Among 11 crystals that contain tantalum, we look for a formation energy of -0.735 eV/atom, within 0.070 eV/atom. One candidate at a time, PBEsol calculations in Quantum ESPRESSO give the formation energy. The following table gives the mean atomic mass, known in advance, for each candidate.

\begin{tabular}{lr}
\hline
candidate & mean atomic mass (u) \\
\hline
HfTaN2 (P-3m1) & 96.9 \\
ZrTa3C4 (R-3m) & 85.3 \\
TaV2N3 (P-6m2) & 54.1 \\
TiTaGe2O6 (Fm-3m) & 47.0 \\
TaAlRu2 (Heusler) & 102.5 \\
TaAlO4 (I-4m2) & 45.3 \\
Li16Ta2N8O (R-3) & 22.3 \\
TiTaNb5N7 (Cm) & 56.5 \\
Ta2WMoCN (P2/m) & 111.3 \\
NaLiTa2Ge2O10 (C2) & 43.6 \\
Ta2NbVC3 (R3m) & 77.4 \\
\hline
\end{tabular}

Earlier results for crystals that contain tantalum show that those with a higher mean atomic mass mostly have a higher formation energy. We use this to guide the choice.

The first candidate is TaAlO4, and its formation energy comes out as -2.939 eV/atom.

We need a higher result, so we take Ta2WMoCN, with a higher mean atomic mass of 111.3 u. The calculation gives -0.521 eV/atom.

A straight line through the last two results puts the target at a mean atomic mass of about 105.5 u. Of the crystals left, TaAlRu2 comes nearest, with 102.5 u. It gives -0.714 eV/atom.

This is the crystal we look for, and no further candidates are needed.